Below, the strain along the line at right angles to a shortest lattice vector under uniaxial stress is varied for Bi2Te2Se (single layer) until its film height lies within 0.006 Å of 7.493 Å. The calculations were done in VASP 6.6.1 with PBE. Results can be looked up for the settings -2, -1, 0, +1 and +2 %, but not for any intermediate setting.

The first run, at 0 %, gives 7.438 Å. That is too low, and one run alone does not show which way to go, so a second run is made at -2 %. It gives 7.492 Å. This is within the tolerance, so the search stops here.